## Finding the biaxial strain in the (0001) plane that gives Cd2TeSe (R3m) a chosen volume per atom

The question here is at which biaxial strain in the (0001) plane the volume per atom of Cd2TeSe (R3m) reaches 30.6 Å³, to within 0.1 Å³. We answer it with PBEsol calculations in VASP 6.6.1. The calculations can only be run at the following settings: -3, -1.5, 0, +1.5 and +3 %.

The first run, at 0 %, gives 31.2 Å³.
The result so far is too high. Since stretching a crystal usually gives it more volume, the next setting should lie on the side that corrects this, so we ran -3 %, which gave 30.1 Å³.
The last two runs define a straight line, and it meets the target at about -1.6 %. Since -1.5 % is the nearest setting we can use, we run there and find 30.6 Å³.
That is close enough to the target of 30.6 Å³, and no further runs were needed. In total the search took three runs.

The next table gathers the runs from this section in the sequence in which they were done.

```
strain (%)  volume per atom (Å³)
0                           31.2
-3                          30.1
-1.5                        30.6
```